Selection of a crystal with a target maximum zone-centre phonon frequency without LO shift from crystals of space group P4mm that contain oxygen

The question is which of 9 crystals of space group P4mm that contain oxygen has a maximum zone-centre phonon frequency without LO shift of 886 cm⁻¹, within 10 cm⁻¹. Candidates were calculated one after another with PET-OMAD-S using UPET 0.3.1. Values of the mean nearest-neighbour distance, obtained in earlier calculations, are available for all candidates and are listed below.

```
candidate  mean nearest-neighbour distance (Å)
MoTeO6                                   1.862
WSeO6                                    1.720
CrReO6                                   1.736
IrWMoO9                                  1.887
Ba2ZrTiO6                                2.133
CrMoO6                                   1.704
PbZrO3                                   2.132
ReMoO6                                   1.857
PbTiO3                                   1.995
```

In the search, use was made of the tendency, seen in earlier results for crystals of space group P4mm that contain oxygen, of a larger mean nearest-neighbour distance to go mostly with a lower maximum zone-centre phonon frequency without LO shift. The search was begun with CrReO6, for which 929 cm⁻¹ was obtained. The target having been exceeded, ReMoO6 was chosen for its larger mean nearest-neighbour distance of 1.857 Å. Its calculation gave 956 cm⁻¹. For ReMoO6, the value departed from the target, showing that the mean nearest-neighbour distance is not all that matters. The search went on. A crystal with a larger mean nearest-neighbour distance was needed after this high value, and MoTeO6, at 1.862 Å, was calculated, giving 919 cm⁻¹. Too high a result led to the choice of a crystal with a larger mean nearest-neighbour distance, namely IrWMoO9 (1.887 Å), which yielded 891 cm⁻¹. The search was accordingly concluded, this crystal being the one that was looked for.